### Finding a crystal with a target minimum direct gap among crystals that contain nitrogen

I looked for a crystal among 10 crystals that contain nitrogen whose minimum direct gap is 1.700 eV to within 0.100 eV, computing one at a time with AM05 in SIESTA.

Earlier calculations give the mean nearest-neighbour distance of each candidate:

```
candidate          mean nearest-neighbour distance (Å)
SiGe3Sn2N8 (Cm)                                  1.960
GaN (wurtzite)                                   1.953
Li3AgH8N4 (I-4)                                  1.328
Li2CN2 (I4/mmm)                                  1.594
Si3N4 (P6_3/m)                                   1.742
YGaN2 (P-4m2)                                    2.077
AlN (zinc blende)                                1.898
YGaN2 (R-3m)                                     2.257
SiGe2Sn3N8 (Pm)                                  1.887
YScAlN3 (P3m1)                                   2.214
```

Going by past results for crystals that contain nitrogen, those with a larger mean nearest-neighbour distance mostly show a smaller minimum direct gap, and the candidate is chosen accordingly. I started with AlN. Its minimum direct gap comes out as 4.228 eV. Above the target. A larger mean nearest-neighbour distance is tried with YScAlN3 (2.214 Å), which gives 1.395 eV. Fell short. Next, YGaN2 (P-4m2), whose mean nearest-neighbour distance is smaller at 2.077 Å, gives 1.768 eV. That is the one, so no further candidates need to be checked.